The question is which of 9 crystals that contain antimony has a volume per atom of 16.70 Å³, within 0.50 Å³. I calculate the volume per atom with PBE in VASP, one candidate at a time.

The mean atomic mass of each candidate is known in advance, as listed here.

| candidate | structure | mean atomic mass (u) |
|---|---|---|
| Ga3Sb | Im-3m | 82.7 |
| Zr3Sb2 | Pm-3m | 103.4 |
| GeSbTe3 | Pmmm | 115.4 |
| Sb2S | P4/mmm | 91.9 |
| Al4B3Sb | P-3m1 | 32.8 |
| CdSb2O4 | P-1 | 60.0 |
| Ru2Sb | I4/mmm | 108.0 |
| HgSb2 | cubic Laves | 148.0 |
| Ga3Sb2As | P3m1 | 87.9 |

Among crystals that contain antimony, a higher mean atomic mass has mostly gone with a larger volume per atom in earlier results, so I chose the next candidate on that basis. I began with Zr3Sb2. Its volume per atom comes out as 29.49 Å³. That is too high, so the next candidate should have a lower mean atomic mass. I chose Al4B3Sb, whose mean atomic mass is 32.8 u. It gives 14.13 Å³. The value lies below the target, which points to a higher mean atomic mass. The next candidate is CdSb2O4, with 60.0 u, and it yields 17.08 Å³. That is within tolerance of the target, so this is the crystal the search was for.